This search looks for the strain along [0001] under uniaxial stress at which the mean nearest-neighbour distance of Ga3AlAs4 (P3m1) equals 2.4836 Å, with a tolerance of 0.0005 Å. The calculations are done with PBE in VASP. The accessible settings are limited to -1.5, -0.75, 0, +0.75 and +1.5 %.

Starting at 0 %, the calculation returns 2.4845 Å. It is established that stretching a crystal usually moves its atoms apart. With the value so far too high, the search continues at -0.75 %. The result is 2.4819 Å. The target of 2.4836 Å falls between the results of the neighbouring settings -0.75 % and 0 %. Both results lie outside the tolerance, so no setting is found. Of the two, 0 % comes closest, with 2.4845 Å. Interpolating linearly gives about -0.26 %.